We have been determining, by calculation with PBEsol in the unnamed code, which thickness of a hydrogen-capped film with (11-20) faces gives SnC (wurtzite) an ionisation energy of 4.534 eV to within 0.020 eV. Only the settings 5.3, 7.1, 8.9 and 10.7 Å were available for runs, and no values between them have been computed.

We began at 8.9 Å and obtained 4.629 eV.

Since the value was above the target and one run alone gave no indication of direction, we tried 5.3 Å next and obtained 5.005 eV.

Because the last step had led the wrong way, we reversed direction and ran at 10.7 Å, obtaining 4.544 eV.

This lies within the tolerance, so the search ended here after three runs.